# Selecting from crystals that contain aluminium by shear modulus

PBEsol calculations in the unnamed code, one candidate at a time, are used to find which of 9 crystals that contain aluminium has a shear modulus of 40.2 GPa to within 4.0 GPa. Each candidate's volume per atom is already known from earlier calculations, as listed below.

| candidate | structure | volume per atom (Å³) |
|---|---|---|
| Ta2Al3Cu | R-3m | 14.715 |
| ZrNb3Al2C2 | P3m1 | 14.903 |
| AlGa5As3P3 | Pm | 21.384 |
| Al5GaAs3N3 | P3m1 | 15.874 |
| AlNi2 | I4/mmm | 11.226 |
| Al6Cu3Ir | P3m1 | 14.851 |
| HfAlC2 | P-6m2 | 13.128 |
| Sc3Al2GaN6 | C2/m | 10.082 |
| Al2GaSbAs2 | P3m1 | 24.846 |

The choice of candidates follows a trend seen earlier for crystals that contain aluminium. Those with a larger volume per atom mostly have a lower shear modulus.

The first candidate is ZrNb3Al2C2. Its shear modulus comes out as 114.6 GPa. To bring the value down, Al2GaSbAs2 is chosen for its larger volume per atom (24.846 Å³). Result: 34.8 GPa. To bring the value up, AlGa5As3P3 is chosen for its smaller volume per atom (21.384 Å³). Result: 46.9 GPa. After three runs, no crystal was found. The search rule and the results point to a volume per atom from 21.384 Å³ to 24.846 Å³. No remaining candidate lies in that window. Closest so far: Al2GaSbAs2, with 34.8 GPa.